We sought which of 12 crystals that contain magnesium has a band gap of 0.995 eV, within 0.100 eV, calculating the band gap one candidate at a time with WC in GPAW.

Earlier calculations provide the mean nearest-neighbour distance for every candidate, as summarized below.

| candidate | structure | mean nearest-neighbour distance (Å) |
|---|---|---|
| MgCd2Se3 | P3m1 | 2.60 |
| MgAu3 | Cu3Au type | 2.90 |
| Mg4PI5 | P-62m | 2.67 |
| MgCd2S3 | P3m1 | 2.48 |
| MgPd | P4/mmm | 2.73 |
| Mg2ZnPd | Heusler | 2.76 |
| MgS | zinc blende | 2.45 |
| LiMg | P4/mmm | 2.97 |
| MgZnO2 | R-3m | 2.11 |
| MgCd2Te3 | P3m1 | 2.79 |
| KMgP | P4/nmm | 2.88 |
| MgNi2Sn | Heusler | 2.64 |

For crystals that contain magnesium, earlier results indicate that the band gap is mostly smaller where the mean nearest-neighbour distance is larger. We use this to guide the choice.

The first candidate is MgZnO2, with a calculated band gap of 2.590 eV.

The value lies above the target, and the next candidate, MgS, has a larger mean nearest-neighbour distance of 2.45 Å. It yields 3.298 eV.

This result for MgS goes against the rule of thumb, moving away from the target, and so the mean nearest-neighbour distance cannot be all that matters. With the result above the target, we turned to LiMg, whose mean nearest-neighbour distance of 2.97 Å is larger, and found 0.000 eV.

A linear estimate from the last two results places the target near a mean nearest-neighbour distance of 2.81 Å. The closest remaining candidate is MgCd2Te3, with 2.79 Å. It gives 1.040 eV.

Since this lies within the tolerance, this crystal is the one that was looked for, and four runs were needed in all.